Screening crystals of space group P2/m for a chosen volume per atom

Target: a volume per atom of 11.936 Å³ (tolerance 0.500 Å³) among 12 crystals of space group P2/m. I run PET-OMat-S in UPET on one candidate after another. Known mean atomic mass of each candidate:

| candidate | mean atomic mass (u) |
|---|---|
| Mg7ZnO8 | 23 |
| CoCu | 61 |
| TiTa3O8 | 60 |
| Mg5Al | 25 |
| AgAuPt2 | 174 |
| CaYScTe2Se2 | 84 |
| ZrHf2TiN4 | 69 |
| NbRuN2 | 55 |
| TaNbRu2 | 119 |
| Hf2TiN3 | 74 |
| YScB2N4 | 26 |
| NiRu | 80 |

Earlier results for crystals of space group P2/m show that those with a higher mean atomic mass mostly have a larger volume per atom. I use this to choose the next candidate.

For ZrHf2TiN4, the first candidate, the volume per atom is 11.355 Å³. Too low, so next a crystal with a higher mean atomic mass: Hf2TiN3, at 74 u. It gives 11.077 Å³. Against the rule of thumb, Hf2TiN3 takes me further from the target. The mean atomic mass alone does not decide it, and I go on. Since the value is too low, I pick NiRu, whose mean atomic mass is higher at 80 u. Result: 12.375 Å³. It matches 11.936 Å³ within the tolerance, so this is the crystal I wanted.